**A search over share of Pt replaced by Pd for a target mean nearest-neighbour distance in Pt2Ge (P-62m)**

We want to find the share of Pt replaced by Pd at which Pt2Ge (P-62m) has a mean nearest-neighbour distance of 2.5295 Å, to within 0.0030 Å. The calculations are done with PET-OMat-S in UPET. Each run must use one of the settings 0, 33.3, 66.7, 83.3 and 100 %. Other settings are not available.

At 0 %, the first calculation gives 2.5086 Å.

We started at the edge of the range of settings, and the value obtained there falls short of the target. This leaves only one side open. The second step therefore takes 66.7 %, and the calculation returns 2.5361 Å.

The runs at 0 % and 66.7 % lie on either side of the target. A run at 33.3 %, between them, gives 2.5278 Å.

The result is within the tolerance, which completes the search. In total we made three runs.

By interpolation between the runs, the setting for exactly 2.5295 Å is about 40.1 %.

For reference, all runs are collected in the following table in the order they were carried out.

| share replaced (%) | mean nearest-neighbour distance (Å) |
|---|---|
| 0 | 2.5086 |
| 66.7 | 2.5361 |
| 33.3 | 2.5278 |